Which of 14 point defects in crystals that contain tellurium has a change in volume per atom of -1.9 %, within 0.2 %? We calculate the change in volume per atom with r2SCAN in the unnamed code, one candidate at a time. The following table collects the distance to the site's neighbours of the candidates, as obtained in earlier calculations.

```
candidate	crystal structure	defect	mean distance to neighbours (Å)
Zn3TeO6	R3	8.33% Fe	2.0971
FeTe2	Pnnm	As-doped, cell of 24 atoms	2.4761
Mg2AlAgTe4	I-42m	As-doped, cell of 40 atoms	2.5485
Mo3Te4	R-3	Bi-doped, cell of 28 atoms	3.1438
CdHgTeS	P-4m2	As-doped, cell of 32 atoms	2.5822
CdTe	wurtzite	Fe-doped, cell of 36 atoms	2.6672
CdHg2Te2Se	P3m1	N-doped, cell of 24 atoms	2.2060
InCdSbTe	R3m	Bi-doped, cell of 28 atoms	2.8826
Bi2TeO2	I4/mmm	Sb-doped, cell of 25 atoms	3.7527
GaHgSbTe	R3m	12.5% Se	2.6821
Sn3PbTe4	Cmmm	As-doped, cell of 32 atoms	2.9751
Mg4CdTe4Se	R-3m	6.25% Sb	3.0444
Mg2CdHgTe4	P3m1	Bi-doped, cell of 32 atoms	3.1047
Cs2MnTe2	C2/c	Ag-doped, cell of 30 atoms	2.8522
```

We can use a trend from earlier results for point defects in crystals that contain tellurium: those with a larger distance to the site's neighbours mostly show a larger change in volume per atom. The search begins with As-doped CdHgTeS, for which the change in volume per atom is 0.3 %. Since the result is above the target, the next candidate should have a smaller distance to the site's neighbours. We choose N-doped CdHg2Te2Se (2.2060 Å), which gives -5.2 %. From a straight line through the two most recent results, the target corresponds to a distance to the site's neighbours of about 2.4317 Å. The closest remaining crystal is As-doped FeTe2 (2.4761 Å), with a result of -1.9 %. This matches the target of -1.9 % within the tolerance, so this crystal is the one we were looking for, found after three runs.